We sought to identify which of 13 crystals that contain boron has a band gap of 0.831 eV, to within 0.200 eV, by calculating the band gap of one candidate at a time with HSE06@PBE in GPAW 26.7.0. Prior to these calculations, all structures were relaxed with r2SCAN+rVV10.

The mean atomic mass, which is already known for every candidate, is listed below.

| candidate | mean atomic mass (u) |
|---|---|
| AlB3N4 (Imm2) | 14 |
| AlBN2 (Amm2) | 16 |
| BN (zinc blende) | 12 |
| BN (R3m) | 12 |
| Al3B4N7 (Cm) | 16 |
| B2S3 (R-3c) | 24 |
| B2O3 (R-3c) | 14 |
| AlBN2 (P-6m2) | 16 |
| B6AsN5 (R32) | 17 |
| B2Te3 (R-3c) | 81 |
| BN (P-6m2) | 12 |
| Al3B5P2N6 (P3m1) | 18 |
| B2Se3 (R-3c) | 52 |

For crystals that contain boron, previous calculations indicate that those with a higher mean atomic mass mostly have a smaller band gap, and the next candidate was chosen on this basis.

The initial candidate was B2O3, whose band gap came out at 6.693 eV. To lower the value, a candidate with a higher mean atomic mass was selected. B2Te3, with 81 u, gave 0.955 eV. This crystal thus satisfies the target of 0.831 eV and concludes the search.